At which strain along [001] under uniaxial stress does the uniaxial stress of GaCuSe2 (I-42d) reach 0.6 GPa, give or take 0.1 GPa? Calculations with PBEsol in the unnamed code can answer that. The choice is limited to the settings that can actually be calculated, namely -1, -0.5, +0.5 and +1 %.

The search opens at -0.5 %, with a result of -0.2 GPa. With the current value too low, we can use a simple physical fact. More stretching needs more tensile stress. Following this, the search moves to +0.5 % and obtains 0.3 GPa. On a straight line through the last two points, the target sits at about +1.10 %. The closest setting available is +1 %, with a result of 0.6 GPa. That is within the tolerance, so the search ends here after three runs.